The task is to find which of 14 films with (100) faces comes to an ionisation energy of 3.00 eV, allowing 0.10 eV. The candidates are calculated with PBE in CP2K, one at a time. For the relaxation of the crystal structures, r2SCAN was used, a different method from the one behind these values.

The following table shows the band gap of the candidates, which is known from earlier calculations.

| candidate | crystal structure | film | band gap (eV) |
|---|---|---|---|
| Sr2MgWO6(100) | I4/m | 8.3 Å | 1.9 |
| ScIn2N3(100) | Cmc2_1 | 5.3 Å | 0.8 |
| YScN2(100) | P4/nmm | 10.1 Å | 0.6 |
| GaIn3Te4(100) | I-42m | 12.4 Å | 0.3 |
| Al2O3(100) | C2/m | 5.8 Å | 4.5 |
| Ag3PS4(100) | Pmn2_1 | 7.5 Å | 2.0 |
| CsAuO(100) | Cmcm | 11.6 Å | 1.2 |
| Al2BAsP2(100) | Imm2 | 9.2 Å | 0.9 |
| GaInSb2(100) | Pmn2_1 | 4.5 Å | 1.0 |
| TiSiO4(100) | C2/m | 4.4 Å | 1.6 |
| AlGa2As3(100) | Imm2 | 10.0 Å | 0.8 |
| BaSrF4(100) | P4/nmm | 8.4 Å | 5.5 |
| HfO2(100) | C2/m | 12.6 Å | 3.5 |
| Hg3Te2Se(100) | I-4m2 | 4.5 Å | 1.0 |

Earlier results for films with (100) faces show that those with a larger band gap mostly also have a higher ionisation energy. This was used to guide the choice of candidates.

1. The first calculation is for Sr2MgWO6(100) and gives 5.41 eV.
2. The result lies above the target, so YScN2(100) is tried next, as its band gap is smaller (0.6 eV). It gives 3.00 eV.

This result is close enough to the target of 3.00 eV, so the search ends with this crystal after two runs.